For Sr3TiNb2O9 (P-3m1), we searched for the strain along [0001] under uniaxial stress yielding a volume per atom of 12.66 Å³ within 0.01 Å³, with each run calculated at the PBEsol level in VASP. Runs can be carried out only at -0.75, 0, +0.75 and +1.5 %, with no intermediate settings.

Starting at 0 %, we obtain 12.60 Å³. With the current value too low, the choice of the next setting follows from the fact that stretching a crystal usually gives it more volume. Accordingly, +0.75 % is calculated next and yields 12.63 Å³.

A straight line through the last two runs reaches the target at about +1.50 %. The nearest available setting is +1.5 %, which gives 12.66 Å³. This agrees with the target of 12.66 Å³ within the tolerance, and the search therefore ends here.